This search looks among 15 crystals of three elements for an effective electron mass of 0.56 mₑ, within 0.02 mₑ, calculating one candidate at a time with LDA in GPAW. PBEsol was used beforehand to relax the crystal structures.

From earlier calculations, the band gap is known for every candidate:

```
candidate                  band gap (eV)
MgZnSe2 (P3m1)                     1.451
CdSnO3 (R32)                       0.420
Cs3NbO8 (I-42m)                    2.827
BaSnO3 (cubic perovskite)          0.653
GeSnO4 (F-43m)                     1.779
B4AsP3 (I-42m)                     1.200
LiLuF4 (I4_1/a)                    7.014
Zn3CdF8 (C2/m)                     2.902
Zn4CdSe5 (R3m)                     0.669
BeSeO4 (I-4)                       4.043
AlInO3 (Cm)                        2.001
BaGeO3 (P6_3mc)                    3.526
GePbO2 (Cmc2_1)                    1.445
GeSn3O8 (P2/m)                     0.835
BaSb2O6 (P-31m)                    2.945
```

Among crystals of three elements, a larger band gap has mostly gone with a larger effective electron mass in earlier results. The search uses this as a guide.

The search begins with CdSnO3, which gives 0.15 mₑ. Too low. Next comes AlInO3, whose band gap is larger at 2.001 eV, and it gives 0.26 mₑ. Drawing a straight line through the last two results points to a band gap of about 6.313 eV. LiLuF4, with 7.014 eV, is nearest among those left and gives 0.55 mₑ. This is within the tolerance of the target, so this crystal is the one sought.